This search looks for a crystal with a maximum atomic spin moment of 2.576 μB, within 0.100 μB, among 13 crystals of space group Pmm2 that contain palladium. The maximum atomic spin moment is calculated with PBEsol in VASP, one candidate at a time. Earlier calculations provide the starting data. The table lists the density of states near the Fermi level for each candidate.

```
candidate   DOS within 0.2 eV of the Fermi level (states/eV per atom)
MnFeNiPd                                                        0.865
Co3Ni2Pd3                                                       1.221
MnFeCo2Pd4                                                      0.779
MnNiPd2                                                         1.216
FeCo6Pd                                                         0.934
FeNi2Pd                                                         0.793
Ni2PdPt                                                         1.720
CoNiPd2                                                         1.074
Ni6PdPt                                                         1.830
FeCoNiPd                                                        1.036
FeCo2Pd                                                         0.940
Fe2Ni4PdPt                                                      0.822
MnCoNiPd                                                        0.862
```

In earlier results for crystals of space group Pmm2 that contain palladium, the density of states near the Fermi level and the maximum atomic spin moment mostly move in opposite directions. Candidates with a higher density of states near the Fermi level are therefore expected to have a smaller maximum atomic spin moment. This guides the choice.

The search begins with MnCoNiPd, which gives a maximum atomic spin moment of 3.349 μB.

This result is too high. The next candidate therefore has a higher density of states near the Fermi level. It is CoNiPd2, with a density of states near the Fermi level of 1.074 states/eV per atom. Its result is 1.929 μB.

Fitting a straight line to the last two results gives a density of states near the Fermi level of about 0.977 states/eV per atom. Of the candidates left, FeCo2Pd is closest, with 0.940 states/eV per atom. It yields 2.652 μB.

This is the crystal the search was looking for. It was found after three runs.